Using GPAW with revPBE+SOC, we search for the strain along the line at right angles to a shortest lattice vector under uniaxial stress at which the minimum direct gap of WMoS4 (single layer) equals 1.526 eV, allowing 0.006 eV. All structures had been relaxed with PBE before these calculations. Runs can be performed at -1.5, -0.75, 0, +0.75 and +1.5 %, but not at any intermediate setting.

Starting at -1.5 %, we obtain 1.572 eV.

The first run used an end setting of the range and gave a value that is too high, so only settings on one side remain. We therefore continue with -0.75 %, which gives 1.548 eV.

The last two runs suggest, on a straight line, a setting of about -0.06 %. We use 0 % and get 1.522 eV.

This matches the target of 1.526 eV within the tolerance, so the search ends.